From a set of 10 films that contain germanium, a crystal with a minimum direct gap of 1.52 eV, within 0.08 eV, is to be found. For this, PBEsol calculations in VASP 6.6.1 are carried out on one candidate after another.

The table below lists the mean nearest-neighbour distance of each candidate, as obtained in earlier calculations.

| candidate | crystal structure | film | mean nearest-neighbour distance (Å) |
|---|---|---|---|
| Ge2N2O(010) | Cc | 5.4 Å | 1.8376 |
| ZrGeO4(101) | I4_1/a | 8.8 Å | 1.8237 |
| MgGeO2(001) | Pnma | 15.1 Å | 1.8998 |
| SnGeSiC(11-20) | R3m | 3.7 Å | 2.0043 |
| Si4GeC(010) | Cm | 3.6 Å | 1.9807 |
| SrGeTeO6(11-20) | P312 | 7.6 Å | 1.9157 |
| CdGeP2(11-20) | R3m | 8.0 Å | 2.3315 |
| Sc2GeTe4(100) | I-4m2 | 8.7 Å | 2.7901 |
| Sc2GeTe3Se(010) | Imm2 | 8.7 Å | 2.6945 |
| MgGeO3(100) | – | 11 Å, O at the surface | 1.8657 |

The choice of the next candidate is guided by earlier results for films that contain germanium, in which a larger mean nearest-neighbour distance is mostly accompanied by a smaller minimum direct gap.

For Ge2N2O(010), the first candidate, the result is 2.68 eV. The result lies above the target. Moving to a larger mean nearest-neighbour distance, the next candidate is CdGeP2(11-20) (2.3315 Å), which gives 0.63 eV. A straight line through the last two results puts the target at a mean nearest-neighbour distance of about 2.1171 Å. Of the remaining candidates, SnGeSiC(11-20) comes closest (2.0043 Å), and it gives 0.94 eV. The result lies below the target. Moving to a smaller mean nearest-neighbour distance, the next candidate is MgGeO2(001) (1.8998 Å), which gives 1.61 eV. From the last two results, a straight line gives a mean nearest-neighbour distance of about 1.9138 Å as the estimate for the target. The candidate closest to it among those remaining is SrGeTeO6(11-20) (1.9157 Å), for which the calculation gives 1.52 eV. This lies within the tolerance, and the crystal is accordingly the one being looked for.